### Mean nearest-neighbour distance of LaHfNO2 (I2_12_12_1) as a function of strain along [010] under uniaxial stress

The task is to find the strain along [010] under uniaxial stress at which the mean nearest-neighbour distance of LaHfNO2 (I2_12_12_1) reaches 2.1614 Å, within 0.0010 Å. r2SCAN calculations in the unnamed code provide the answer. The available runs cover -2, -1, 0, +1 and +2 % and no settings in between.

At 0 %, the first run yields 2.1750 Å.

The current result is too high, and stretching a crystal usually moves its atoms apart. The search therefore tries −2 % next and obtains 2.1620 Å. That result meets the tolerance, and the search ends after two runs.